We looked for a band gap of 1.76 eV, within 0.07 eV, among 10 crystals that contain gallium. One candidate at a time was calculated with PBEsol in the unnamed plane-wave code.

For each candidate, the shortest interatomic distance has been calculated previously. The values are collected below.

| candidate | structure | shortest distance (Å) |
|---|---|---|
| Mn3GaN | Pm-3m | 1.861 |
| GaIr | CsCl type | 2.615 |
| GaAs | Pm-3n | 2.469 |
| GaCo | CsCl type | 2.459 |
| Ga2O3 | corundum | 1.931 |
| Ga2Au | Pnma | 2.544 |
| Ga2Se3 | Cc | 2.343 |
| GaNi | CsCl type | 2.488 |
| Ga2S3 | Cc | 2.205 |
| CdGa2Se4 | I-4 | 2.422 |

For crystals that contain gallium, earlier results indicate that the band gap is mostly smaller where the shortest interatomic distance is larger. The choice of candidates follows this trend.

1. The first calculation, for GaIr, gave 0.00 eV.
2. The last result fell short of the target. We therefore moved to a smaller shortest interatomic distance and calculated Ga2S3 (2.205 Å), obtaining 1.76 eV.

It is therefore the crystal that was looked for. The search required two runs.